### Finding a crystal with a given minimum direct gap among crystals that contain mercury

The aim is to find which of 12 crystals that contain mercury has a minimum direct gap of 1.96 eV, within 0.08 eV. The minimum direct gap is calculated with rVV10 in the unnamed plane-wave code, one candidate at a time.

The mean atomic mass of each candidate is known beforehand and appears in the table below.

```
candidate       structure  mean atomic mass (u)
CdHg3O4                Pm                  97.3
HgH14C14N2Cl2O        P-1                  14.6
HgH3CSO3             C2/c                  32.9
HgH4C3NF2             P-1                  26.6
HgSe               P3_221                 139.8
HgGeS                P3m1                 101.8
HgH4C3I2N             P-1                  46.2
HgH4C3Br2N            P-1                  37.7
HgH4C3NCl2            P-1                  29.6
Hg2TeO3              Pma2                  96.1
HgPbS2               P3m1                 118.0
HgH6C2             P2_1/c                  25.6
```

Among crystals that contain mercury, a higher mean atomic mass has mostly gone together with a smaller minimum direct gap in earlier results, and the search uses this as a guide. The first calculation, for CdHg3O4, yields a minimum direct gap of 0.96 eV. The value is below the target. The next candidate therefore has a lower mean atomic mass: HgH4C3I2N, at 46.2 u, gives 1.93 eV. That value is close enough to the target of 1.96 eV, so this crystal is the one sought.